The task is to find, among 16 crystals that contain lanthanum, a crystal with an effective electron mass of 1.161 mₑ, to within 0.040 mₑ. Each candidate is calculated separately with LDA in VASP. Known values of the band gap from earlier calculations are given for all candidates in the table below.

| candidate | structure | band gap (eV) |
|---|---|---|
| LaScO3 | C2/m | 3.07 |
| LaScO3 | R-3c | 3.98 |
| La2YScO6 | P4/mmm | 1.74 |
| CsLaO2 | P4mm | 1.17 |
| LaLuMgO4 | I4mm | 2.76 |
| La2ScGaO6 | P4/mmm | 2.81 |
| La2Zr3Ag2O10 | I4/mmm | 1.50 |
| LaScTa2O8 | C2 | 3.57 |
| LaScAl2O6 | P4/mmm | 1.97 |
| LaYTa2O8 | C2 | 3.98 |
| LaMgScO4 | I4mm | 2.65 |
| LaAlO3 | R-3c | 3.90 |
| CaLa2HfO6 | P2_1/c | 4.38 |
| LaScAl2O6 | Imm2 | 3.67 |
| La2AlBiO6 | C2/m | 2.31 |
| KLaHf2O6 | Pmm2 | 3.46 |

Within crystals that contain lanthanum, earlier results show that the effective electron mass is mostly larger when the band gap is larger. Candidates are chosen with this in mind. We start with LaYTa2O8 and obtain an effective electron mass of 1.297 mₑ. The value is too high. LaScTa2O8, with a smaller band gap of 3.57 eV, comes next and gives 1.415 mₑ. With LaScTa2O8 the result got worse, contrary to the rule of thumb. This shows that the band gap is only a rough guide. We continue. Since the value is above the target, the next choice is LaScO3 (C2/m), whose band gap is smaller at 3.07 eV. The result is 1.317 mₑ. The last two results, joined by a straight line, point to a band gap near 2.27 eV. Running La2AlBiO6, whose band gap of 2.31 eV is the nearest among those left, gives 1.160 mₑ. This is the crystal the search was looking for.